### The volume per atom across crystals that contain tin: a search for a set value

Among 9 crystals that contain tin, one with a volume per atom of 27.272 Å³ to within 0.600 Å³ is sought. Candidates are calculated one after another, using LDA in CP2K. The following table lists the mean atomic mass, already known, for each candidate.

```
candidate  structure  mean atomic mass (u)
MgSnAs2         P3m1                 73.21
ZrSnO4        P2_1/c                 45.66
Si3SnC4         P3m1                 31.38
ZrSn3O8        I-42m                 47.95
SnTe2      CdI2 type                124.64
MgSnB2O6         R-3                 26.06
SiGe3Sn4        P3m1                 90.10
SnO           P4/nmm                 67.35
ZnAg2SnS4     Pmn2_1                 66.01
```

Earlier results for crystals that contain tin show that those with a higher mean atomic mass mostly have a larger volume per atom. This guides the choice of candidates. The first candidate is Si3SnC4, with a calculated volume per atom of 11.318 Å³. This is below the target, so a crystal with a higher mean atomic mass is taken next: MgSnAs2, with a mean atomic mass of 73.21 u. It gives 26.892 Å³. The value is within the tolerance of the target, so this is the crystal that was looked for, and two runs were needed.